### Looking through crystals that contain germanium for the required transverse speed of sound

Among 12 crystals that contain germanium, I am looking for one with a transverse speed of sound of 3.39 km/s, within 0.07 km/s. I calculate the transverse speed of sound one candidate at a time with MACE-MPA-0 in MACE. Here are the known values of the mean nearest-neighbour distance for the candidates, taken from earlier calculations.

```
candidate           mean nearest-neighbour distance (Å)
Hf3Ge3N8 (Pm)                                     1.921
HfSiGeSnO8 (Pmmm)                                 1.941
NiPd3Pt2Si2Ge (Pm)                                2.425
NbCo6Ge6 (P6/mmm)                                 2.438
PdPtSiGe (Pm)                                     2.483
ScTaGe2O8 (I-4)                                   1.847
AlGa3GeSb2Te (Cm)                                 2.554
Ge4Te3Se (P4/mmm)                                 2.918
Ru2SiGe (P4/mmm)                                  2.564
Ge2N2O (Cmc2_1)                                   1.804
Co5Si3Ge2 (P2/m)                                  2.381
SiGe2SnO8 (P-1)                                   1.857
```

For crystals that contain germanium, the transverse speed of sound is mostly lower where the mean nearest-neighbour distance is larger, according to earlier results. This guided my choice.

Starting with NiPd3Pt2Si2Ge, I get 1.99 km/s for the transverse speed of sound. The value is below the target. I therefore chose Ge2N2O, with its smaller mean nearest-neighbour distance of 1.804 Å, and got 3.37 km/s. This is the crystal I was looking for, so the search ends after two runs.